The task is to find the biaxial strain in the (001) plane at which the strain normal to the plane of GeSnO4 (Cmmm) reaches -0.67 %, within 0.10 %. We answer it with PBEsol+D3(BJ) calculations in SIESTA. Here the available settings are -2, -1, +1 and +2 %, and results exist for no others.

We begin at +2 % and obtain -1.27 %. The result up to now is too low. It is known that a crystal that is stretched in a plane usually gets thinner across it, so the setting should be changed in that sense, and we therefore try -1 %, obtaining 0.76 %. On a straight line through the last two points, the target lies at about +1.1 %. The closest setting we can use is +1 %, and there the result is -0.65 %. This is within the tolerance, so the search ends here after three runs.

The table below lists every run described above, in the order in which it was carried out.

```
strain (%)  normal strain (%)
2                       -1.27
-1                       0.76
1                       -0.65
```